Setting the strain normal to the plane of BeCd2HgTe4 (Pm) by biaxial strain in the (010) plane

For BeCd2HgTe4 (Pm), the biaxial strain in the (010) plane is varied until the strain normal to the plane lies within 0.1 % of -1.1 %. The strain normal to the plane at each setting is calculated with PET-MAD-S 1.6 in UPET. Runs are available only at -1.5, -0.75, +0.75 and +1.5 %.

The search starts at +0.75 %, where the value is -0.6 %. The last result is too high. Given that a crystal that is stretched in a plane usually gets thinner across it, the search continues with +1.5 %. The result there is -1.1 %. The search is complete after two runs, since this value is within the tolerance.